For MoSe2 (R3m), the aim is a mean nearest-neighbour distance of 2.5217 Å, within 0.0009 Å. The biaxial strain in the (0001) plane is varied, and each setting is calculated with PBE+D3(BJ) in VASP. The accessible settings are limited to -3, -2, -1 and 0 %.

The initial run is made at 0 % and gives 2.5279 Å. Because stretching a crystal usually moves its atoms apart, the search can respond to a value that is too high in a definite way. It continues with -1 %. That run gives 2.5217 Å. The target of 2.5217 Å is thus met within the tolerance. The search ends after two runs.